**Which strain along [1-100] under uniaxial stress brings the transverse strain of Al5GaN6 (P31m) to a set value?**

We look for the strain along [1-100] under uniaxial stress that brings the transverse strain of Al5GaN6 (P31m) to 0.133 %, with a tolerance of 0.020 %. Each run uses LDA in CP2K. Only the settings -1, -0.5, +0.5 and +1 % are available for runs.

A first calculation at +0.5 % gives -0.120 %.
So far the result is too low. We know that a crystal that is stretched in one direction usually shrinks across it. This tells us which side to search, and the next run uses -1 %, which gives 0.236 %.
A straight line through the last two runs reaches the target at about -0.57 %. The nearest available setting is -0.5 %, which gives 0.119 %.
With this result the search is complete.